### Matching a required effective electron mass among crystals that contain nitrogen

Among 15 crystals that contain nitrogen, one with an effective electron mass of 0.53 mₑ, within 0.02 mₑ, is sought. Calculations use PBE in Quantum ESPRESSO, one candidate per run. The table lists the minimum direct gap of every candidate, taken from earlier calculations.

| candidate | minimum direct gap (eV) |
|---|---|
| Tl12Br8NF (P4/m) | 1.05 |
| Al2GaIn2N5 (R3m) | 0.76 |
| YIn4N5 (I4/m) | 0.69 |
| Al3GaIn2N6 (P3m1) | 0.81 |
| Si2GeN4 (P2_1/m) | 3.63 |
| ScN (P6_3/mmc) | 1.17 |
| Zr3Si3N8 (R-3m) | 1.57 |
| Ge3N4 (Fd-3m) | 1.91 |
| SiGeN2O (Cm) | 3.42 |
| Ba2Hf2N3F3 (P-4m2) | 2.27 |
| Al3PN2 (Cmc2_1) | 2.61 |
| AlGa5N6 (R3) | 2.10 |
| ScAl5N6 (R3) | 3.82 |
| Ge2SnN4 (R3m) | 0.75 |
| SiGe3Sn2N8 (C2) | 1.20 |

In earlier results for crystals that contain nitrogen, the minimum direct gap and the effective electron mass mostly rise together. A candidate with a larger minimum direct gap is therefore expected to have a larger effective electron mass.

1. First run: ScN, giving 0.37 mₑ.
2. To raise the value, Ba2Hf2N3F3 (minimum direct gap 2.27 eV, so larger) is tried: 0.53 mₑ.

The result lies within the tolerance, so the search stops at this crystal.